Which of 12 crystals that contain lithium has a Fermi velocity of 3.69 ×10⁵ m/s, within 0.30 ×10⁵ m/s? The Fermi velocity is calculated for one candidate at a time, with LDA in SIESTA 5.4.2. All structures were first relaxed with PBEsol, and the calculations were then performed on them. The table below lists the candidates together with their mean atomic mass, which is already known.

| candidate | structure | mean atomic mass (u) |
|---|---|---|
| Li2AgGe | Heusler | 49 |
| LiMoO2 | R-3m | 34 |
| LiGa2Ir | Heusler | 85 |
| LiTiO2 | R-3m | 22 |
| LiAl | Fd-3m | 17 |
| LiGaPd2 | Heusler | 72 |
| Li2GaRh | F-43m | 47 |
| Li2MgTl | Heusler | 61 |
| LiNiO2 | C2/m | 24 |
| LiAg2Bi | Heusler | 108 |
| LiMgSn | half-Heusler | 50 |
| Li2MgPb | Heusler | 61 |

Earlier results for crystals that contain lithium show that those with a higher mean atomic mass mostly have a higher Fermi velocity. This guides the choice of the next candidate.

We begin with Li2MgTl, which gives 10.22 ×10⁵ m/s. Too high. We move to a lower mean atomic mass and take LiTiO2, whose mean atomic mass is 22 u. The result is 3.87 ×10⁵ m/s. Since this is within the tolerance, this crystal is the one that was looked for.